**Finding the biaxial strain in the (11-20) plane that gives a target density for Y3Sc2GaN6 (P3m1)**

The aim is the biaxial strain in the (11-20) plane at which Y3Sc2GaN6 (P3m1) has a density of 5.40 g/cm³ (tolerance 0.01 g/cm³). Runs were done with MACE-MPA-0 in MACE 0.3.16. The setting can only take the values -1.6, -0.8, 0, +0.8 and +1.6 %.

A first run at 0 % yields 5.51 g/cm³. The last value is too high, and stretching a crystal usually lowers its density. The next setting is therefore +1.6 %, with a result of 5.39 g/cm³. That is within the tolerance of the target, so the search stops here after two runs.